At what strain along [0001] under uniaxial stress does the volume per atom of AlInO3 (R32) come to 10.54 Å³, within 0.01 Å³? This is answered by calculations with PBEsol, carried out in Quantum ESPRESSO 7.5. Calculations exist at 0, +0.75, +1.5 and +2.25 %. Settings in between were not run.

The search starts at +0.75 %, where the result is 10.59 Å³. At this point the value is too high. The search continues on the side given by the fact that stretching a crystal usually gives it more volume, which leads to 0 % and a result of 10.55 Å³. This is within the tolerance, and the search ends after two runs.